# A target maximum zone-centre phonon frequency without LO shift among crystals that contain tin

The task is to find which of 11 crystals that contain tin has a maximum zone-centre phonon frequency without LO shift of 135.08 cm⁻¹, within 20.00 cm⁻¹. The maximum zone-centre phonon frequency without LO shift is calculated with r2SCAN+rVV10 in VASP 6.6.1, one candidate at a time. Earlier calculations give the mean nearest-neighbour distance of every candidate. These values are collected in the following table.

| candidate | mean nearest-neighbour distance (Å) |
|---|---|
| MoSnS4 (P-6m2) | 2.50 |
| SnO2 (rutile) | 2.05 |
| GeSn (rock salt) | 2.86 |
| SnAs (rock salt) | 2.87 |
| HgSnS2 (R3m) | 2.59 |
| Hg2Sn (antifluorite) | 3.00 |
| SnTe (R3m) | 3.07 |
| HfSnSe2S2 (P2/m) | 2.60 |
| SnSe (Pnma) | 2.76 |
| CdSn3O4 (P4mm) | 2.20 |
| TaSnS4 (P-6m2) | 2.53 |

In earlier results for crystals that contain tin, the crystals whose mean nearest-neighbour distance is larger mostly have a maximum zone-centre phonon frequency without LO shift that is lower. This trend guides the choice.

First we calculate Hg2Sn, which gives 84.10 cm⁻¹. The value falls short, so we pick GeSn, whose mean nearest-neighbour distance is smaller at 2.86 Å. It yields 135.03 cm⁻¹. This crystal satisfies the search, which ends here after two runs.